Formation energy among crystals of space group I4/mmm

Using PBE in VASP 6.6.1, we calculate the formation energy of 12 crystals of space group I4/mmm one by one until we find a formation energy of −0.32 eV/atom within 0.05 eV/atom.

For each candidate we already have the mean atomic mass, which is shown here.

```
candidate    mean atomic mass (u)
In5Sb3                     117.42
Zr2NbO6                     41.26
ZnHg3Se2S2                 111.15
Ca2As                       51.69
Na4MnTe2Cl2                 52.56
KMn2As2                     59.76
Ti2Ag                       67.87
Ta4Co4Si7                   77.08
YAl8Au4                     84.05
In4Ag                      113.43
Cd3Cl4F2                    57.45
Ti2V2Pt4B7                  70.24
```

Among crystals of space group I4/mmm, a higher mean atomic mass has so far mostly gone with a higher formation energy. This guides the choice of the next candidate. For Ti2V2Pt4B7, the first crystal we calculate, the formation energy is −0.24 eV/atom. That is too high, so the next candidate has a lower mean atomic mass: Ti2Ag, with 67.87 u. It gives −0.07 eV/atom. The result for Ti2Ag moved away from the target, against the rule of thumb. So the mean atomic mass is not all that counts, and we continue the search. To bring the result down, the search picks a crystal with a lower mean atomic mass: KMn2As2 (59.76 u). It gives −0.34 eV/atom. We have found the crystal we were looking for, after three runs.